### Required share of S replaced by Se for a given band gap of HfS2 (single layer)

The question is at which share of S replaced by Se the band gap of HfS2 (single layer) reaches 0.73 eV, within 0.03 eV. I answer it with PBE calculations in GPAW. Runs are available only at 0, 16.7, 83.3 and 100 %.

At 16.7 % the result is 1.17 eV. Too high. A single run gives no direction, so I added a run at 83.3 % and got 0.72 eV. That meets the target within tolerance. I ended the search after two runs. If I interpolate between the runs, 0.73 eV itself would fall at about 81.8 %.